# Searching crystals of three elements for the desired longitudinal speed of sound

The aim here is to find which of 14 crystals of three elements has a longitudinal speed of sound of 5.59 km/s within 0.20 km/s, calculating the longitudinal speed of sound with LDA in the unnamed code for one candidate at a time. Each candidate's mean atomic mass, available before the search, appears in the table below.

| candidate | structure | mean atomic mass (u) |
|---|---|---|
| V4N3O | Pm-3m | 32.72 |
| PdPt3Te8 | R-3 | 142.71 |
| LiCoO2 | R-3m | 24.47 |
| Ba4I7Cl | Pm | 122.76 |
| Y2Te2S | P-6m2 | 93.01 |
| ScAlO3 | P6_3/mmc | 23.99 |
| In4Bi3Sb | P-43m | 151.00 |
| Cu2BrCl | R-3m | 60.61 |
| WMoO4 | Cmmm | 57.30 |
| CePdSn | half-Heusler | 121.75 |
| In4As3P | P-43m | 89.38 |
| MgSnO3 | R-3 | 38.20 |
| ZrTiN2 | P4/mmm | 41.78 |
| Ba4SeS7 | P1 | 71.06 |

For crystals of three elements, previous results indicate that the longitudinal speed of sound is mostly lower when the mean atomic mass is higher, and the search made use of this.

The search begins with In4Bi3Sb, which gives a longitudinal speed of sound of 2.97 km/s. As the result falls short of the target, Y2Te2S, with a lower mean atomic mass of 93.01 u, is calculated next and gives 3.99 km/s. Since the result lies below the target, the next candidate has a lower mean atomic mass. It is Cu2BrCl, at 60.61 u, and it gives 4.06 km/s. The value is too low, which points to a crystal with a lower mean atomic mass, and V4N3O, whose mean atomic mass is 32.72 u, yields 8.98 km/s. A straight line through the last two results puts the target at a mean atomic mass of about 51.94 u. Of the candidates left, WMoO4 comes nearest, at 57.30 u, and it gives 7.66 km/s. Taken together, the results so far and the rule guiding the search place the sought crystal at a mean atomic mass between 57.30 u and 60.61 u. None of the untried candidates falls in that interval, so the search ends here without a match. The nearest result was that of Cu2BrCl, at 4.06 km/s.